# ScZn2Se3F (P-6m2): setting the density by pressure

Calculations with rev-vdW-DF2, run in CP2K 2026.2, are used to find the pressure at which ScZn2Se3F (P-6m2) has a density of 5.978 g/cm³ to within 0.020 g/cm³. Runs can be performed only at 0, 2, 4 and 8 GPa.

First run: 5.727 g/cm³ at 0 GPa.
4 GPa is chosen next because the value is too low and pressure raises the density. It gives 5.978 g/cm³.
The result is close enough to the target, and no further runs are needed.